**Finding the biaxial strain in the (100) plane that gives Sn3Se4S2 (C2/m) its target volume per atom**

The question for Sn3Se4S2 (C2/m) is at which biaxial strain in the (100) plane its volume per atom reaches 24.98 Å³, within 0.02 Å³. We are answering it with PBE+D3(BJ) calculations in VASP. We can carry out the calculations at 0, +0.5, +1 and +1.5 %, and at no other settings.

The first run, at 0 %, gives 24.63 Å³. So far the result is too low. Since stretching a crystal usually gives it more volume, we moved to +1 % next, and that gave 24.87 Å³. The linear estimate from the two most recent runs is about +1.46 %, so we went to the nearest available setting, +1.5 %. That gives 24.99 Å³. That is within the tolerance, so the search ends here after three runs.